The question here is at which share of N replaced by As the lattice parameter c of InN (wurtzite) reaches 6.94 Å, within 0.07 Å. We answer it with MACE-MPA-0 calculations in MACE 0.3.16. The available settings are limited to 0, 33.3, 66.7, 83.3 and 100 %.

We start at 66.7 % and get 6.62 Å. The result falls short of the target, but one point alone gives no direction. A second run at 83.3 % yields 6.91 Å. That is within the tolerance, so the search ends here.